We searched 12 crystals of space group Cm for a crystal whose longitudinal speed of sound equals 4.406 km/s to within 0.100 km/s, calculating one candidate at a time with PET-OMat-S in UPET.

Earlier calculations had given the volume per atom of every candidate. These values are collected in the following table.

| candidate | volume per atom (Å³) |
|---|---|
| Ba3SrPb4 | 41.68 |
| Al3InSb3As | 29.81 |
| Zn2CdTe3 | 31.74 |
| Mg2Cd3TeSe4 | 29.96 |
| TiAlIn4As5P | 27.24 |
| Cd6Te5Se | 35.22 |
| Ta3NbN4O4 | 13.81 |
| YAl3Ga2N6 | 12.17 |
| Zn3Al3As2PS3 | 21.45 |
| BiAsSe4 | 27.49 |
| Zn2Cd6Se5S3 | 26.89 |
| Ni2PdPt2 | 13.76 |

Earlier results for crystals of space group Cm had shown a tendency for those with a larger volume per atom to have a lower longitudinal speed of sound, and the search made use of this.

A first calculation for Zn3Al3As2PS3 yielded a longitudinal speed of sound of 5.727 km/s. As the last result was too high, the search moved to a larger volume per atom and took Al3InSb3As (29.81 Å³), giving 4.349 km/s. This crystal was therefore the one sought, and the search ended.